# Searching over the biaxial strain in the (0001) plane for a target band gap in Y2GaInO6 (P-6m2)

We wish to determine the biaxial strain in the (0001) plane that brings the band gap of Y2GaInO6 (P-6m2) to 3.86 eV, to within 0.01 eV. The calculations are made in GPAW with HSE06@PBE. The crystal structures used here had previously been relaxed with PBEsol. Only the settings 0, +1, +2 and +3 % are available for the calculations.

A first calculation is made at 0 %. The result is 3.89 eV. Since the first run sat at the edge of the available settings and its value was too high, the remaining settings all lie on one side. Of these, +1 % is tried next and gives 3.88 eV. A linear estimate from the last two runs places the target near +3.0 %. The closest setting we can use is +3 %, and there the result is 3.81 eV. Assuming a straight line through the two most recent points, we expect the target at about +1.6 %. The run at +2 %, the nearest available setting, gives 3.86 eV. The value agrees with the target of 3.86 eV within the tolerance, which concludes the search after four runs.